**The biaxial strain in the (001) plane at which ZrCS (C2/m) reaches a target in-plane stress**

The in-plane stress of ZrCS (C2/m) is calculated at several values of biaxial strain in the (001) plane with PBE in CP2K 2026.2, until it reaches −3.81 GPa to within 0.40 GPa. Calculations are available only at -2, -1, +1 and +2 %.

The first run, at +2 %, gives 3.56 GPa. At this stage the result is too high. It is known that more stretching needs more tensile stress, so the search moved to −1 %, which gave −1.89 GPa. The last two runs, joined by a straight line, reach the target at approximately −2.1 %. The next run is therefore at −2 %, which gives −3.71 GPa. The target is met at −2 %, where the value is −3.71 GPa. The search took three runs.